**Finding the biaxial strain in the (0001) plane that gives GaSe (P6_3mc) a chosen band gap**

At which biaxial strain in the (0001) plane does the band gap of GaSe (P6_3mc) reach 1.826 eV, within 0.050 eV? Calculations with HSE06@PBE in GPAW answer this. Before these calculations, the structures had been relaxed with another method, PBE+D3(BJ). Calculations are available only at the following settings: -2.4, -1.2, 0, +1.2 and +2.4 %.

The search begins at 0 %, where the result is 1.554 eV. The value is too low. Since one run cannot tell us in which direction to move, we try a second setting, +1.2 %, and obtain 1.245 eV. Taking the last two runs and joining them with a straight line, we expect the target at roughly -1.1 %. The closest available setting, -1.2 %, gives 1.792 eV. This is within the tolerance of the target, so the search ends here.